The aim is to find the pressure at which the mean nearest-neighbour distance of BeCdSi2P4 (I-4) reaches 2.2351 Å, to within 0.0060 Å. This is determined from calculations with PBE in VASP 6.6.1. The settings open to calculation are limited to 0, 4, 8, 12 and 16 GPa.

Starting at 0 GPa, the result is 2.2754 Å. At this stage the result is too high. It is known that pressure usually brings the atoms closer together, so the search moved to 8 GPa, which gave 2.2042 Å. A linear estimate from the last two runs puts the target at roughly 4.5 GPa. The closest setting available is 4 GPa, and it gives 2.2366 Å. As this is within the tolerance around the target, the search ends.